## Crystals that contain indium: selection by maximum zone-centre phonon frequency without LO shift

Search among 9 crystals that contain indium for a maximum zone-centre phonon frequency without LO shift of 176.7 cm⁻¹ (tolerance 5.0 cm⁻¹). Each candidate run separately, r2SCAN+rVV10 in VASP.

Known mean atomic mass for all candidates:

\begin{tabular}{lr}
\hline
candidate & mean atomic mass (u) \\
\hline
InAs (wurtzite) & 94.9 \\
Ga3InSe3S (P3m1) & 74.1 \\
GaIn3Se3S (P3m1) & 85.4 \\
GaInSe2 (P-3m1) & 85.6 \\
InSb (zinc blende) & 118.3 \\
InS (R-3m) & 73.4 \\
GaInTe2 (R3m) & 109.9 \\
InSb (wurtzite) & 118.3 \\
GaIn3Se2S2 (P3m1) & 79.5 \\
\hline
\end{tabular}

Guide for the search: in earlier results for crystals that contain indium, maximum zone-centre phonon frequency without LO shift mostly falls as mean atomic mass rises, a higher mean atomic mass going with a lower maximum zone-centre phonon frequency without LO shift.

GaInTe2 first. Result 248.9 cm⁻¹. Above target. The next candidate, InSb (zinc blende), has a higher mean atomic mass of 118.3 u and returns 177.6 cm⁻¹. Accepted as the crystal looked for. Total: two runs.